We seek a crystal among 12 crystals that contain niobium with a density of 5.73 g/cm³, within 0.10 g/cm³. The density is computed for one candidate at a time. The calculations use r2SCAN+D3(BJ) in VASP.

The mean atomic mass is known for all candidates. The table gives it.

| candidate | structure | mean atomic mass (u) |
|---|---|---|
| NbF5 | I4/m | 31.3 |
| NbWS4 | Cm | 67.5 |
| Nb2Sn2SeS7 | P3m1 | 60.6 |
| NbW3Te6Se2 | Pm | 130.7 |
| TaNbS4 | Cm | 67.0 |
| NbMoSeS3 | P3m1 | 60.7 |
| NbWTe4 | Cm | 131.2 |
| NbGe2Sb | P3m1 | 90.0 |
| Nb4Se3S5 | P3m1 | 64.1 |
| NbW2MoSe8 | Pmm2 | 99.0 |
| NbWSe4 | Cm | 98.8 |
| NbAgSe2O7 | Cmcm | 42.8 |

For crystals that contain niobium, mean atomic masses and densities mostly rise together in earlier results. So a higher mean atomic mass points to a higher density. The choice follows this rule.

The first calculation is for NbWTe4. It yields 8.39 g/cm³. Too high. The next candidate needs a lower mean atomic mass. We take NbWS4, at 67.5 u. The result is 6.06 g/cm³. The last two results define a straight line. It reaches the target at a mean atomic mass of roughly 58.5 u. The nearest candidate left is Nb2Sn2SeS7, at 60.6 u, which gives 4.71 g/cm³. Draw a straight line through the last two points. It meets the target near a mean atomic mass of 65.8 u. TaNbS4 is closest, at 67.0 u, and yields 5.73 g/cm³. This crystal is the one we were looking for. The search ends.